SevenNet-l3i5+D3(BJ) calculations in SevenNet, one candidate at a time, are used to find which of 15 crystals of three elements has a formation energy of −3.218 eV/atom to within 0.100 eV/atom.

The mean atomic mass is already known for every candidate:

\begin{tabular}{lrr}
\hline
candidate & structure & mean atomic mass (u) \\
\hline
ZrTiO4 & Pmma & 34 \\
Na2CO3 & C2/m & 18 \\
BiTeCl & P6\_3mc & 124 \\
VSbBr8 & P2 & 81 \\
GaInTe2 & P6\_3mc & 110 \\
As2Te2Se & R3m & 97 \\
MgCdS2 & I-42d & 50 \\
Mg3Zn2O5 & R-3m & 28 \\
W2Se3S & P-6m2 & 106 \\
MgTiS3 & P4mm & 34 \\
CsCdBr3 & P6\_3/mmc & 97 \\
Co4Si3Ge & R3 & 49 \\
Li2SiF6 & P321 & 17 \\
CSO & R3m & 20 \\
Y3SbO6 & R3 & 48 \\
\hline
\end{tabular}

For crystals of three elements, earlier results link mean atomic mass and formation energy: where the mean atomic mass is higher, the formation energy is mostly higher as well. This sets the order of the search.

The search starts at CsCdBr3, which gives a formation energy of −1.485 eV/atom. Too high. ZrTiO4, whose mean atomic mass is 34 u, is lower in mean atomic mass and gives −3.180 eV/atom. This crystal matches the target within the tolerance, which ends the search after two runs.